Finding the pressure that gives KLaSn2O6 (P4/mmm) the wanted mean nearest-neighbour distance

Here's a search for the pressure at which KLaSn2O6 (P4/mmm) has a mean nearest-neighbour distance of 2.176 Å (tolerance 0.002 Å). All runs are MACE-MPA-0, done in MACE 0.3.16. For reference, the setup only allows runs at 0, 2.5, 5, 7.5 and 10 GPa.

Starting at 0 GPa, the result is 2.208 Å. As the value is too high and pressure usually brings the atoms closer together, the search shifts to 2.5 GPa. That run gave 2.196 Å. The linear estimate from the last two runs is about 6.7 GPa. I used the nearest available setting, 7.5 GPa, and got 2.175 Å. Good enough, as it's inside the tolerance, and the search ends there.